We have 11 crystals that contain potassium and want the one with an effective electron mass of 0.35 mₑ, allowing 0.02 mₑ. The effective electron mass is calculated with PBEsol in GPAW 26.7.0 for one candidate at a time.

For each candidate, the band gap is known from earlier calculations, as shown in the table.

```
candidate          band gap (eV)
KZnP (P-6m2)               0.839
K2NbBiO6 (Fm-3m)           0.610
KSc2AgS4 (P2/m)            1.238
KLaMg2O4 (P4/mmm)          1.063
K4SnO4 (P-1)               2.452
K3AuO (Pm-3m)              0.489
KBrO4 (I4_1/a)             3.022
CsKNiF6 (F-43m)            1.697
K4ZnAsP (R3m)              0.862
K5Br2Cl3 (Immm)            4.582
KAlF4 (I-4m2)              6.449
```

Among crystals that contain potassium, earlier results show the effective electron mass mostly rising with the band gap: a larger band gap usually means a larger effective electron mass. This guides the search.

First we calculate K2NbBiO6 and obtain 0.26 mₑ. The result is below the target. We therefore pick a crystal with a larger band gap, KZnP (0.839 eV), and get 0.14 mₑ. This goes against the rule of thumb: KZnP takes us further from the target. Clearly the band gap is not the only factor, and the search goes on. We need a higher result, which points to a larger band gap. KSc2AgS4, with 1.238 eV, gives 0.68 mₑ. A straight line through the last two results puts the target at a band gap of about 0.994 eV. Of the remaining candidates, KLaMg2O4 (1.063 eV) comes nearest, and it gives 0.34 mₑ. The result is within the tolerance, and this crystal is the one the search was after.